At which pressure does the density of CaHfSO2 (P4/mmm) reach 5.62 g/cm³, within 0.02 g/cm³? Calculations with PBE in VASP 6.6.1 are used to answer this. Calculations are available at 0, 3, 6 and 9 GPa and at no other settings.

Starting at 0 GPa gives a value of 5.48 g/cm³.

It is known that pressure raises the density. Given a value that is too low, the search turns to 3 GPa, where the result is 5.62 g/cm³. Since this falls within the tolerance, the search is complete.